Calculations with PET-OMAD-S in UPET are used to find the pressure at which the lattice parameter a of CuAgPdSn (R3m) comes to 4.383 Å, within 0.006 Å. The choice is limited to 0, 3, 6, 9 and 12 GPa, since these are the only settings at which runs can be made.

The first run, at 0 GPa, gives 4.468 Å.

It is known that pressure usually shortens the lattice parameters. As the value obtained so far is too high, the search moves to 3 GPa, and the result there is 4.435 Å.

Drawing a straight line through the two latest points puts the target at roughly 7.7 GPa. At 9 GPa, the nearest available setting, the result is 4.380 Å.

This meets the target of 4.383 Å within the tolerance, and no further runs are needed.

All runs from the preceding steps appear in the table below, kept in the order in which they were made.

```
pressure (GPa),a (Å)
0,4.468
3,4.435
9,4.380
```